I wanted to find, among 15 crystals of space group Cm, one with a Young's modulus of 220.3 GPa give or take 7.0 GPa. Each candidate was calculated in turn with MACE-MPA-0 in MACE.

Here is the volume per atom for each candidate, taken from earlier calculations:

| candidate | volume per atom (Å³) |
|---|---|
| Zn3Cd5S8 | 23.826 |
| Ca2Mg4Bi3As | 28.871 |
| B5AsP2N2 | 9.825 |
| YSc2In3N6 | 12.841 |
| HfSiN2O | 14.310 |
| CoNi4Cu | 11.064 |
| Si3Ge2SnC2 | 16.190 |
| Zr2SnPb3O9 | 14.997 |
| Si13Ge | 20.621 |
| TiNb2Mo5 | 16.326 |
| Ba2Sr2Si5Sn3 | 28.218 |
| TiMoH | 11.632 |
| Si4SnC | 19.753 |
| Zn3CuO4 | 12.314 |
| HfGe2SnO8 | 12.517 |

I chose the next candidate using a trend from earlier results: for crystals of space group Cm, a larger volume per atom mostly means a lower Young's modulus.

I started with Zr2SnPb3O9, which gives 127.3 GPa.

The value is too low, so CoNi4Cu is tried next for its smaller volume per atom of 11.064 Å³. It gives 215.2 GPa.

That matches 220.3 GPa, so this is the crystal I was after, found in two runs.